## A search over crystals of three elements for a given longitudinal speed of sound

We search 13 crystals of three elements for one whose longitudinal speed of sound equals 2.952 km/s within 0.200 km/s. Each candidate requires a calculation with PET-MAD-S 1.6, carried out in UPET. The mean atomic mass is already known for each candidate and is listed below.

| candidate | structure | mean atomic mass (u) |
|---|---|---|
| Ga2In3P5 | Imm2 | 63.88 |
| BaAlSi | P-6m2 | 64.13 |
| Ta2MoN3 | P-6m2 | 83.31 |
| AuSbTe2 | R3m | 143.48 |
| NaMgSb | P4/nmm | 56.35 |
| Al2GaP3 | P3m1 | 36.10 |
| Pb2BrN | R-3m | 127.08 |
| NbV3Rh12 | Im-3m | 92.54 |
| Ta3VS10 | P-4 | 65.31 |
| Sc3GaC | Pm-3m | 43.32 |
| VWC2 | P-6m2 | 64.70 |
| YSc2N3 | I4/mmm | 36.81 |
| Al4AsP3 | R3m | 34.47 |

For crystals of three elements, earlier results indicate that a higher mean atomic mass mostly goes with a lower longitudinal speed of sound, and the choice of candidates is guided by this.

We begin with Sc3GaC, which gives 7.521 km/s.

The result exceeds the target. The next candidate therefore has a higher mean atomic mass: Pb2BrN (127.08 u), which gives 3.085 km/s.

This crystal is therefore the one that was sought, and the search ends here.